### Search over strain along [0001] under uniaxial stress for a target uniaxial stress of Ru4Si3Ge (R3)

This section determines the strain along [0001] under uniaxial stress for which Ru4Si3Ge (R3) has a uniaxial stress of -2.67 GPa, with a tolerance of 0.50 GPa. The calculations were done with CP2K at the PBE level. Runs are limited to -1.5, -0.75, +0.75 and +1.5 %.

At +1.5 %, the calculated value is 4.40 GPa. So far the value is too high. It is known that more stretching needs more tensile stress. The next setting is therefore +0.75 %, which gives 2.24 GPa. A straight line through the last two points meets the target at about -0.95 %, so the next run is at -0.75 %, the nearest available setting. It gives -2.33 GPa. This is within the tolerance, and the search ends.